What biaxial strain in the (100) plane brings the density of SrCaTiSnO6 (I-4) to a target value

At what biaxial strain in the (100) plane does SrCaTiSnO6 (I-4) get a density of 5.366 g/cm³, within 0.005 g/cm³? Calculations with rigid-ion Morse in LAMMPS answer that. Settings other than -1.5, -1, -0.5 and 0 % could not be run, so only those values are covered.

At 0 %, the first calculation comes out at 5.264 g/cm³. Given that stretching a crystal usually lowers its density and that the result is too low, -0.5 % is next. That run returned 5.298 g/cm³. Linearly, the last two runs point to about -1.50 %. I used -1.5 %, the nearest setting, and got 5.364 g/cm³. Close enough: the result is within tolerance, and three runs were needed in total.